The aim is to find the pressure that brings the mean nearest-neighbour distance of AlGa2BAs4 (Pm) to 2.249 Å, within 0.002 Å. This is done by a sequence of calculations with PBE in GPAW 26.7.0. The settings open to calculation are restricted to 0, 1.5, 3 and 6 GPa.

At 0 GPa, the first run yields 2.299 Å. The value obtained so far is too high. Since pressure usually brings the atoms closer together, the next run is made at 3 GPa, which gives 2.273 Å. A straight line drawn through the last two points meets the target at about 5.8 GPa. The next run is carried out at the nearest available setting, 6 GPa, with the result 2.250 Å. The target is thus met at 6 GPa, with 2.250 Å, after three runs.